**Li2TaNbO6 (R3): adjusting biaxial strain in the (0001) plane to reach a chosen mean nearest-neighbour distance**

Task for Li2TaNbO6 (R3): tune the biaxial strain in the (0001) plane until the mean nearest-neighbour distance hits 1.9711 Å, within 0.0010 Å. All runs use PET-MAD-S 1.6 in UPET. The setup allows runs at 0, +1, +2 and +3 % and at no other settings.

At +2 % the calculation returns 1.9619 Å. So far the value is too low, and stretching a crystal usually moves its atoms apart. This points to +3 % as the next setting. It gives 1.9716 Å. This is within the tolerance, so the search stops here. Between the runs, interpolation places exactly 1.9711 Å at roughly +2.95 %.